# Picking one of the crystals that contain gallium by its elastic constant C12

The goal is an elastic constant C12 of 38.66 GPa, within 4.00 GPa. The candidates are 9 crystals that contain gallium. We calculate them one after the other with PET-OMat-S, using UPET.

We already know the volume per atom of every candidate from earlier calculations:

```
candidate            volume per atom (Å³)
GaAlSb2 (P-4m2)                     30.14
GaCoCu2 (P4mm)                      12.09
Ga2In3P5 (R3m)                      24.20
YAlGa2N4 (P-42m)                    13.02
Al3Ga3As2PN3 (P31m)                 16.68
GaInCo6N2 (P4/mmm)                  10.93
V6GaPb (Pm-3)                       14.85
Y3Al2GaN6 (P3m1)                    14.64
GaInO3 (P6_3/mmc)                   12.01
```

This rule holds for crystals that contain gallium in earlier results: if the volume per atom is larger, the elastic constant C12 is mostly lower. It guides the search.

First we calculate V6GaPb. Its elastic constant C12 is 118.50 GPa. The result is too high. Next comes a crystal with a larger volume per atom. We take GaAlSb2 (30.14 Å³) and get 17.96 GPa. This is too low. So we pick a crystal with a smaller volume per atom: Ga2In3P5, with 24.20 Å³. It gives 39.14 GPa. The search ends here, after three runs. This is the crystal we looked for.